Calculations with r2SCAN in the unnamed plane-wave code were run to find the strain along [001] under uniaxial stress that brings the density of Be12Pt (I4/mmm) to 4.521 g/cm³, within 0.004 g/cm³. Only the following settings are available for the runs: 0, +0.75, +1.5 and +2.25 %.

A first run at 0 % results in 4.608 g/cm³.

It is known that stretching a crystal usually lowers its density. As the current value is too high, the next setting is +0.75 %, and it gives 4.579 g/cm³.

A straight line through the last two runs reaches the target at about +2.25 %. The nearest available setting is +2.25 %, which gives 4.523 g/cm³.

This lies within the tolerance, and the search ends here.